Target: effective electron mass of 0.34 mₑ ± 0.02 mₑ among 10 crystals that contain tin. Candidates are calculated one by one with PBEsol in VASP. Each candidate's minimum direct gap is already known from earlier calculations, as listed below.

| candidate | minimum direct gap (eV) |
|---|---|
| ScAuSn2O6 (Pmm2) | 1.08 |
| SrHfSnPbO6 (P4/mmm) | 2.45 |
| Si3SnO8 (R3m) | 3.21 |
| Sr2HfSnO6 (C2/m) | 4.18 |
| HfSn3Se2S6 (Cm) | 0.36 |
| Li8SiSnO8 (Amm2) | 3.33 |
| HfSiGeSnO8 (P2) | 2.49 |
| GeSn3O8 (Pmmm) | 0.71 |
| Si2GeSnO8 (Cmm2) | 2.39 |
| SiGe2SnO8 (P-1) | 1.80 |

In earlier results for crystals that contain tin, minimum direct gap and effective electron mass mostly rise together: a larger minimum direct gap goes with a larger effective electron mass. The next candidate is chosen on that basis. Run 1, ScAuSn2O6: 0.26 mₑ. Too low, so a crystal with a larger minimum direct gap is next: Si2GeSnO8 (minimum direct gap 2.39 eV). It gives 0.31 mₑ. A linear estimate puts the target at a minimum direct gap of about 3.18 eV. Si3SnO8 comes nearest with 3.21 eV and yields 0.77 mₑ. Drawing a straight line through the last two results gives about 2.44 eV for the minimum direct gap. Of those left, SrHfSnPbO6 (2.45 eV) is nearest: 0.43 mₑ. The search ended without a match. Based on the results so far and the search rule, the wanted crystal should have a minimum direct gap between 2.39 eV and 2.45 eV, but none of the untried candidates falls in that range. The closest result was that of Si2GeSnO8, at 0.31 mₑ.